Searching crystals of space group I4/mmm for a given volume per atom

Among 11 crystals of space group I4/mmm, which one has a volume per atom of 32.488 Å³, within 0.300 Å³? I find out with SevenNet-l3i5 calculations in SevenNet 0.13.0, one crystal at a time.

The mean atomic mass is known for all candidates. The table below shows it.

| candidate | mean atomic mass (u) |
|---|---|
| YFe2Si2 | 51 |
| WMo2 | 125 |
| BaRuBi2 | 164 |
| Bi2TeO2 | 116 |
| Ce2AuO4 | 77 |
| VPb2O4 | 76 |
| ScAu2 | 146 |
| Ag | 108 |
| Ba2ZrO4 | 61 |
| Mg4CuO5 | 24 |
| Na2CuO2 | 28 |

In earlier results for crystals of space group I4/mmm, the mean atomic mass and the volume per atom mostly rise together: a higher mean atomic mass usually means a larger volume per atom. I let this guide the search. The first candidate is Ba2ZrO4, and its volume per atom comes out as 17.549 Å³. Since the value is too low, I move to BaRuBi2, whose mean atomic mass is higher at 164 u. The result is 32.471 Å³. It matches the target of 32.488 Å³ within the tolerance, so this is the crystal I was looking for.